This search looks for the biaxial strain in the (100) plane that brings the mean nearest-neighbour distance of In4Se3S (Cm) to 2.600 Å, to within 0.003 Å, using PBE+D3(BJ) calculations in VASP 6.6.1. Only the settings -3, -1.5, 0, +1.5 and +3 % are supported for runs.

At 0 %, the first run yields 2.615 Å.

-3 % is chosen next because the value is too high and stretching a crystal usually moves its atoms apart. The calculation returns 2.589 Å.

The last two runs define a straight line that meets the target at about -1.7 %. The nearest possible setting, -1.5 %, yields 2.602 Å.

That lies within the tolerance, which ends the search.